Finding the share of Ge replaced by Si that gives Ge2SnN4 (Pm) a target Debye temperature

The goal is a Debye temperature of 474.6 K, within 8.0 K, for Ge2SnN4 (Pm), and the setting we vary is the share of Ge replaced by Si. All runs use PET-MAD-S 1.6 in UPET 0.3.1. Because runs can only be done at 0, 25, 50, 75 and 100 %, the question has to be settled at one of these settings.

The first run, at 50 %, gives 517.5 K.

Since the value is too high and one point alone gives no direction, we try 25 % next, which yields 479.6 K. The result is within the tolerance, which completes the search after two runs.